Question: which of the 14 crystals of four elements has a Young's modulus of 231.7 GPa, within 8.0 GPa? I calculate the Young's modulus with SevenNet-0+D3(BJ) in SevenNet 0.13.0, one candidate at a time. For each candidate the mean nearest-neighbour distance is already known from earlier calculations, as follows.

```
candidate	structure	mean nearest-neighbour distance (Å)
NbAlPb2O6	Pmm2	2.028
Bi4S4ICl3	Pm	2.751
CaMgCd2Cl8	P2/m	2.610
AlGa2InO6	R3	1.940
Mg3ZnCd2Se6	P1	2.538
BiSb3Te5Se	Cm	2.972
KNa4AuSb2	R-3m	3.003
Al2Ga3InN6	P31m	1.932
Cs2GePbCl6	Fm-3m	2.904
RbK3Na4Te4	P-43m	3.338
Ga8Te3Se3S2	Cm	2.453
Y4Zr3HfO14	R-3m	2.137
PtSn2SeS5	Cm	2.473
MgZnCd2Se4	P3m1	2.547
```

In earlier results for crystals of four elements, mean nearest-neighbour distances and Young's moduli mostly move in opposite directions, a larger mean nearest-neighbour distance with a lower Young's modulus. That guides which candidate I try.

For Mg3ZnCd2Se6, the first candidate, the Young's modulus is 41.0 GPa. The result is too low. Next is Al2Ga3InN6, with a mean nearest-neighbour distance of 1.932 Å, which is smaller. It gives 231.9 GPa. This is the crystal sought. Search finished after two runs.